Runs with r2SCAN+rVV10 in the unnamed code are used to locate the pressure at which the lattice parameter c of Sr2ZrTiO6 (I4/m) equals 8.0459 Å, within 0.0040 Å. Settings that can be run are limited to 0, 2, 4, 6 and 8 GPa.

The first calculation, at 0 GPa, yields 8.0902 Å. The value is too high. Pressure usually shortens the lattice parameters, so the search moves to 2 GPa, which gives 8.0678 Å. A straight line through the last two runs reaches the target at about 4.0 GPa. Nearest available setting 4 GPa: 8.0470 Å. The target was 8.0459 Å, and this result is within tolerance. Done.